One candidate at a time, r2SCAN runs in VASP 6.6.1 look for a crystal among 15 crystals that contain silicon with a minimum direct gap of 0.952 eV, within 0.200 eV. Before these calculations, the crystal structures had been relaxed with PBE. The mean atomic mass of each candidate is already known:

| candidate | structure | mean atomic mass (u) |
|---|---|---|
| K2Si2Sn2O7 | P-3m1 | 37.2 |
| WSi2PbO8 | Pm | 47.9 |
| RbAlSiO4 | P6_3 | 29.2 |
| CdSi2PbO7 | C2 | 44.3 |
| SiGeSn2O8 | Imm2 | 38.8 |
| SiSn3O8 | R-3 | 42.7 |
| ScTaPd2Si2 | R3m | 82.5 |
| HfSi2O6 | C2 | 36.7 |
| SiGeC4N8 | P-43m | 18.6 |
| Si5Ge6Sn | Cm | 57.9 |
| ZrSiSn2O8 | C2/m | 40.4 |
| LuScSi2O7 | C2 | 35.3 |
| SiGeSn2O8 | Immm | 38.8 |
| Si9Ge | R3m | 32.5 |
| TiSiO4 | Pmc2_1 | 23.3 |

For crystals that contain silicon, earlier results suggest that the minimum direct gap is mostly smaller where the mean atomic mass is higher, so the choice follows the mean atomic mass.

1. First candidate: TiSiO4, with a minimum direct gap of 4.030 eV.
2. The result is too high. Next comes CdSi2PbO7, whose mean atomic mass is higher (44.3 u). It gives 1.668 eV.
3. The linear estimate from the last two results is a mean atomic mass of about 50.7 u. The closest remaining candidate is WSi2PbO8, at 47.9 u: 0.970 eV.

The result meets the target of 0.952 eV, which ends the search with this crystal.